## Finding the thickness of a hydrogen-capped film with (110) faces that gives SiGe (zinc blende) the wanted band gap

The goal is a band gap of 2.242 eV for SiGe (zinc blende), with a tolerance of 0.060 eV, and the setting we vary is the thickness of a hydrogen-capped film with (110) faces. Each run is a WC calculation in GPAW. We took the structures as relaxed with PBEsol and then ran the calculations on them. We can only run the calculation at a fixed set of settings, namely 3.9, 5.9, 7.9 and 9.8 Å.

We start at 7.9 Å and get 1.248 eV. That's too low, but one run doesn't tell us which way to go, so we try 9.8 Å next. It gives 1.085 eV. Wrong direction. So we switch to the other side and try 5.9 Å, which gives 1.548 eV. The last step helped but didn't get us there, so we push on to 3.9 Å, which gives 2.203 eV. So the result falls within the tolerance, and the search is finished after four runs.